# Finding the strain along [111] under uniaxial stress that gives AlB3P4 (P-43m) a target band gap

Runs with LDA in ABINIT are used to find the strain along [111] under uniaxial stress at which the band gap of AlB3P4 (P-43m) equals 0.50 eV within 0.02 eV. Calculations are available only at the following settings: 0, +1.5, +3 and +4.5 %.

The search begins at 0 %, with a result of 0.81 eV.
Starting at an extreme setting gave a value above the target. The remaining candidates therefore all lie on one side, and +1.5 % is tried next. The result is 0.75 eV.
The direction was right, the step too small. A run at +3 %, further on, gives 0.63 eV.
The linear estimate from the last two runs is about +4.6 %. We take +4.5 %, the nearest setting available, and obtain 0.51 eV.
The result is close enough to the target of 0.50 eV, and the search stops here.

The table below lists every run described above, in the order in which it was made.

```
strain (%),band gap (eV)
0,0.81
1.5,0.75
3,0.63
4.5,0.51
```